Calculations with r2SCAN in VASP are used to identify, among 12 crystals that contain zirconium, a crystal with a volume per atom of 10.9 Å³, within 0.2 Å³. Candidates are taken one at a time. For each candidate, the mean atomic mass is known in advance. The values are:

| candidate | structure | mean atomic mass (u) |
|---|---|---|
| ZrTiNb2N4 | I-4m2 | 48 |
| Zr4Al3C6 | P6_3/mmc | 40 |
| ZrNiO3 | R3c | 40 |
| ZrZn2 | cubic Laves | 74 |
| ScZr3B2C4 | Amm2 | 39 |
| ZrHfN2 | C2 | 74 |
| ZrFe2Sn | Heusler | 80 |
| ZrTi2VC4 | C2/m | 36 |
| ZrHfPb2O6 | P4/mmm | 78 |
| Zr3CN2 | P-3m1 | 52 |
| ZrCoSb | half-Heusler | 91 |
| ZrHfTi2N4 | P4mm | 53 |

For crystals that contain zirconium, a higher mean atomic mass has in earlier results usually been accompanied by a larger volume per atom. The next candidate was selected accordingly.

The first calculation, for ZrHfPb2O6, yields a volume per atom of 14.1 Å³.

The value exceeds the target. The next candidate therefore has a lower mean atomic mass: ZrHfTi2N4, at 53 u, which gives 10.8 Å³.

This crystal is therefore the one sought.